**Matching a wanted mean nearest-neighbour distance within crystals of space group P6_3/mmc**

Among 16 crystals of space group P6_3/mmc, one is sought whose mean nearest-neighbour distance is 2.34 Å within 0.04 Å. Calculations with MACE-MPA-0 in MACE are run on one candidate after another. The candidates and their known mean atomic mass are as follows.

| candidate | mean atomic mass (u) |
|---|---|
| LaZnPt2 | 148.61 |
| GaPbO2 | 77.23 |
| Hf3Pt | 182.64 |
| LaTiPb | 131.33 |
| Hf4AlN3 | 97.87 |
| Ti4Al3C6 | 26.50 |
| MgAlAu2 | 111.31 |
| Cu3Pd | 74.26 |
| MnNiSi | 47.24 |
| La | 138.91 |
| Zr2InB | 77.02 |
| FeSi | 41.97 |
| CoSi | 43.51 |
| ScInSe3 | 79.34 |
| Ca2Ge | 50.93 |
| ZrC | 51.62 |

We can use a trend seen before in crystals of space group P6_3/mmc: a higher mean atomic mass mostly comes with a larger mean nearest-neighbour distance. It points to the next candidate. We start with GaPbO2 and get 1.98 Å. That is too low, so next is a crystal with a higher mean atomic mass. This is MgAlAu2, at 111.31 u, and it gives 2.72 Å. By a linear estimate, the target needs a mean atomic mass of about 93.81 u. Among the remaining crystals, Hf4AlN3 is closest at 97.87 u. Its result is 2.33 Å. That matches 2.34 Å within the tolerance, so this is our crystal.